Which of 8 crystals that contain scandium has an elastic constant C33 of 191 GPa, within 10 GPa? We calculate the elastic constant C33 for one candidate at a time, with PET-OMAD-S in UPET 0.3.1. The table below shows the volume per atom for each candidate, taken from earlier calculations.

| candidate | structure | volume per atom (Å³) |
|---|---|---|
| Sc3GaN4 | I4/mmm | 10.77 |
| YSc2GaN4 | R3m | 11.46 |
| Sc4In3N7 | R-3m | 11.74 |
| Y2ScAlN4 | R-3m | 11.97 |
| La2ScGa9 | P-3m1 | 19.75 |
| CaSc2Ge2 | P4mm | 29.26 |
| YSc3InN5 | I4mm | 12.12 |
| YScAl2P4 | R-3m | 17.97 |

For crystals that contain scandium, earlier results link the two properties: when the volume per atom is larger, the elastic constant C33 is mostly lower. We choose candidates with this in mind.

The search begins with Sc3GaN4, at an elastic constant C33 of 377 GPa. Too high. La2ScGa9 has a larger volume per atom, 19.75 Å³. Its result is 123 GPa. Fit a straight line to the last two results. The target sits at a volume per atom of about 17.35 Å³. YScAl2P4, with 17.97 Å³, is the best match left and yields 163 GPa. Too low. YSc3InN5 has a smaller volume per atom, 12.12 Å³. Its result is 342 GPa. Compare the remaining candidates with the range from 12.12 Å³ to 17.97 Å³. The results so far and the search rule put the wanted volume per atom inside this range. No untried candidate lies inside it. The search therefore ends without a result. Of the crystals computed, YScAl2P4 gives the closest value, 163 GPa.